We seek the pressure at which the lattice parameter a of HgSe (rock salt) equals 5.62 Å to within 0.01 Å. The calculations use mBEEF as implemented in VASP. Runs are limited to 0, 1.5, 3, 4.5 and 6 GPa, and no intermediate settings are available.

At 0 GPa, the starting point, the result is 5.74 Å. So far the value is too high. It is known that pressure usually shortens the lattice parameters. The search therefore moves to 3 GPa, which gives 5.65 Å. From the last two runs, a linear estimate puts the target at roughly 4.0 GPa. The run at 4.5 GPa, the nearest available setting, gives 5.62 Å. This agrees with the target of 5.62 Å within the tolerance, and the search ends after three runs.